**Target density in crystals that contain magnesium**

The task is to find, among 14 crystals that contain magnesium, one with a density of 5.210 g/cm³, within 0.100 g/cm³. Candidates are calculated one by one with PBE in the unnamed code.

The mean atomic mass is known for every candidate. It is given below:

```
candidate	mean atomic mass (u)
Mg3ZnC (Pm-3m)	30.06
Mg5SiSb2 (P4/mmm)	49.14
MgI2 (P-1)	92.70
MgB2H8 (P4_2nm)	4.91
MgZn3Te4 (P4/mmm)	91.36
Mg5CdS6 (P-3m1)	35.52
LiMgCl (P6_3mc)	22.23
MgO (R-3m)	20.15
MgCdS4 (P-6m2)	44.16
Mg2O (rutile)	21.54
MgSn2N2 (P-4m2)	57.95
CsMg3 (Pmm2)	51.46
Mg5Te2 (R3m)	53.82
Mg2Ge (antifluorite)	40.41
```

We rely on a trend seen in crystals that contain magnesium. There, the density is mostly higher when the mean atomic mass is higher. The trend applies only to crystals that contain magnesium. The first candidate is MgB2H8. Its density comes out at 0.930 g/cm³. This is too low. The next candidate should have a higher mean atomic mass. MgZn3Te4, at 91.36 u, gives 6.125 g/cm³. The result is above the target, so we pick a crystal with a lower mean atomic mass. This is MgSn2N2, with 57.95 u. It yields 5.261 g/cm³. MgSn2N2 meets the target with 5.261 g/cm³. That took three runs.